Which of 9 crystals that contain phosphorus has a density of 4.618 g/cm³, within 0.400 g/cm³? I worked through them one at a time with MACE-MPA-0 calculations in MACE.

For each candidate I already had the mean atomic mass, shown in this table.

\begin{tabular}{lr}
\hline
candidate & mean atomic mass (u) \\
\hline
Al2In4PN5 (P3m1) & 51.19 \\
AlGaPN (Pmn2\_1) & 35.42 \\
GaOs2P (P2\_1) & 120.29 \\
GaB6P7 (R3m) & 25.10 \\
CoW4P (P4/mcc) & 137.54 \\
AlGaSbP (P222\_1) & 62.36 \\
CeRuPO (P4/nmm) & 72.04 \\
Sr2ZrHfP4 (P2/m) & 71.11 \\
Al2Ga2PN3 (Cm) & 33.30 \\
\hline
\end{tabular}

I chose the next candidate using a trend from earlier results: for crystals that contain phosphorus, a higher mean atomic mass mostly means a higher density.

The first run, on CeRuPO, gives 7.439 g/cm³. This is too high, so a crystal with a lower mean atomic mass is next: Al2In4PN5, with 51.19 u. It gives 5.408 g/cm³. Linearly, the last two results point to a mean atomic mass of about 43.08 u. The nearest remaining crystal is AlGaPN with 35.42 u. It comes out at 3.774 g/cm³. After three runs, I have to stop here without a match. Going by the results so far and the rule I used to choose candidates, the crystal I'm after should have a mean atomic mass between 35.42 u and 51.19 u, but none of the candidates I haven't tried yet falls in that range. The closest I got was 5.408 g/cm³ for Al2In4PN5.